The aim is to find the strain along [1-100] under uniaxial stress at which Ga2SeS (P6_3mc) has a volume per atom of 22.61 Å³ (tolerance 0.02 Å³). Calculations were run with PBEsol+D3 in GPAW. The available settings are limited to -2, -1, 0, +1 and +2 %.

Starting at 0 %, the value obtained is 22.39 Å³. The value so far is too low. Since stretching a crystal usually gives it more volume, the next run used +1 %, which gave 22.50 Å³. The last two runs, joined by a straight line, point to about +2.0 %. Taking the nearest available setting, +2 %, gives 22.61 Å³. The value is accepted, being within the tolerance, and the search ends.